Finding the pressure that gives GeBi2Te2S2 (Imm2) a chosen density

Our task is to find the pressure for which the density of GeBi2Te2S2 (Imm2) comes to 6.9 g/cm³, allowing a deviation of 0.1 g/cm³. The calculations are done with r2SCAN in VASP. Runs were not possible at arbitrary settings. We could use 0, 2, 4 and 6 GPa and no others.

The first run, at 2 GPa, gives 6.6 g/cm³. The result so far is too low. Since pressure raises the density, the next setting should lie on the side that corrects this, so we ran 6 GPa, which gave 7.2 g/cm³. From a linear estimate based on the last two runs, about 4.0 GPa should reach the target. The closest setting available is 4 GPa, giving 6.9 g/cm³. This result meets the target within the tolerance, so we stopped the search at this point.